Searching crystals of space group Amm2 that contain antimony for a chosen minimum optical phonon frequency

Candidate by candidate, PET-OMat-S calculations in UPET 0.3.1 test 11 crystals of space group Amm2 that contain antimony for a minimum optical phonon frequency within 1 cm⁻¹ of 40 cm⁻¹.

The table below shows the bulk modulus of every candidate, taken from earlier calculations.

| candidate | bulk modulus (GPa) |
|---|---|
| In5Cu3Sn3Sb | 47 |
| Al4SbAsP2 | 67 |
| AlGa2InSb4 | 43 |
| Ga4SbAsP2 | 59 |
| Mg6AuSb | 41 |
| Ga3InSb4 | 42 |
| In4Sb3P | 41 |
| Al4SbAs3 | 61 |
| Mg6AgSb | 36 |
| Al3BSbAs2P | 74 |
| In4SbAsP2 | 48 |

Earlier results for crystals of space group Amm2 that contain antimony show that those with a higher bulk modulus mostly have a higher minimum optical phonon frequency as well. This trend guides the choice of candidates.

For Mg6AuSb, the first candidate, the calculation returns 42 cm⁻¹.

That is too high, so we pick a crystal with a lower bulk modulus: Mg6AgSb, with 36 GPa. It gives 40 cm⁻¹.

This crystal fits the target, and the search finishes after two runs.